### Finding the strain along [010] under uniaxial stress that gives CrAlCl2O2 (Pmm2) a chosen volume per atom

We want to find the strain along [010] under uniaxial stress at which CrAlCl2O2 (Pmm2) has a volume per atom of 15.55 Å³, to within 0.02 Å³. The calculations are done with rev-vdW-DF2 in VASP. Keep in mind that calculations are possible at -1.5, 0, +1.5 and +3 % and at no other settings.

We begin with 0 %, which yields 15.38 Å³. Known from physics: stretching a crystal usually gives it more volume. With the current value too low, the search moves to +3 % and obtains 15.62 Å³. A straight line through the two latest points gives about +2.1 %. We run the nearest available setting, +1.5 %, and get 15.51 Å³. No available setting meets the tolerance. The target of 15.55 Å³ falls between the results for the neighbouring settings +1.5 % and +3 %, yet both miss it by too much. Closest is +1.5 %, which gave 15.51 Å³. Interpolating linearly between the two results, the target would be reached at about +2.0 %.